This search looks for the biaxial strain in the (001) plane at which the density of Fe2Ni2Pd3Pt (Pmm2) equals 11.74 g/cm³, to within 0.01 g/cm³. All runs are done with PBEsol in VASP. Runs can only be done at -0.8, 0, +0.8 and +1.6 %.

Starting at +0.8 %, the calculation gives 11.81 g/cm³. So far the result is too high. It is known that stretching a crystal usually lowers its density. This points to +1.6 % as the next setting, which gives 11.74 g/cm³. This is within the tolerance. The search is complete.